Goal: find the share of Br replaced by Cl at which the ionisation energy of CdGeBr6 (single layer) reaches 7.80 eV, within 0.04 eV. Calculated with optB88-vdW in SIESTA. Note on geometry. Relaxed earlier with PBEsol, a different method. The available settings are 0, 33.3, 66.7 and 100 %. Nothing in between can be run.

At 33.3 % the value is 7.13 eV. Too low. One run does not show which way to go. Second run at 66.7 %: 7.40 eV.

Good direction. Not enough. Tried 100 %: 7.78 eV. Close enough to 7.80 eV. Search done after three runs.